## A target basal-plane phonon-limited resistivity at 300 K among crystals of three elements

Which of 12 crystals of three elements has a basal-plane phonon-limited resistivity at 300 K of 8 μΩ cm, within 2 μΩ cm? To answer this, candidates are calculated one after another with r2SCAN in the unnamed code.

Earlier calculations give the following values of Fermi velocity for the candidates.

```
candidate,structure,mean Fermi velocity (×10⁵ m/s)
TiNbC2,R-3m,6.5
MgTaPt2,P4/mmm,6.7
TiTaGe2,P4/mmm,4.4
ScZrN2,R-3m,8.2
AlCu2Ag,P4mm,11.4
Ti2AlMo,P4/mmm,3.8
SrCuO2,P4/mmm,6.9
Ti2GaC,R-3m,4.7
AlWC2,P-6m2,8.3
ZrTiC,R3m,3.2
AlCuPt2,P4/mmm,6.6
NbVN2,P3m1,2.8
```

Among crystals of three elements, a higher Fermi velocity has mostly come with a lower basal-plane phonon-limited resistivity at 300 K in earlier results. The search used this to decide which candidate to try. MgTaPt2 is calculated first, with a result of 11 μΩ cm. Because this is too high, we move to a higher Fermi velocity and calculate SrCuO2, whose Fermi velocity is 6.9 ×10⁵ m/s. This gives 7 μΩ cm. The result matches the target of 8 μΩ cm within the tolerance, so this crystal is the one sought.